The density of states near the Fermi level of crystals of space group Fm-3m and the choice of a crystal

Which of 14 crystals of space group Fm-3m reaches a density of states near the Fermi level of 0.59 states/eV per atom, within 0.05 states/eV per atom, is settled by calculation. With PBEsol in VASP, the candidates are treated one at a time.

Previous calculations provide the mean nearest-neighbour distance for all candidates. They are shown in the table that follows.

| candidate | mean nearest-neighbour distance (Å) |
|---|---|
| NbFe3 | 2.52 |
| Nd2AlFeO6 | 2.01 |
| Ni7Sb | 2.53 |
| Pd7Sb | 2.78 |
| Ca2FeTeO6 | 2.14 |
| Cu3Si | 2.47 |
| Sr2PdWO6 | 2.12 |
| TiIr7 | 2.71 |
| RbKCu2F6 | 2.18 |
| La2ScTiO6 | 2.12 |
| GaBiH6 | 1.78 |
| Pt7Sb | 2.81 |
| DyTl2CuCl6 | 2.68 |
| Tl2MoCl6 | 2.60 |

The choice is guided by what earlier results show for crystals of space group Fm-3m: a larger mean nearest-neighbour distance usually comes with a higher density of states near the Fermi level.

1. The search starts with GaBiH6. Its density of states near the Fermi level is 0.11 states/eV per atom.
2. Since the value is too low, the next candidate is Sr2PdWO6, with a larger mean nearest-neighbour distance of 2.12 Å. Its result is 0.30 states/eV per atom.
3. The value falls short, so we pick RbKCu2F6, whose mean nearest-neighbour distance is larger at 2.18 Å. It yields 0.33 states/eV per atom.
4. The result lies below the target. We therefore turn to a crystal with a larger mean nearest-neighbour distance, namely NbFe3 (2.52 Å), and obtain 0.49 states/eV per atom.
5. The two latest results, taken on a straight line, point to a mean nearest-neighbour distance of roughly 2.73 Å. We choose TiIr7, whose mean nearest-neighbour distance of 2.71 Å is the nearest remaining, and obtain 0.62 states/eV per atom.

Since the result is within the tolerance, the search has found its crystal.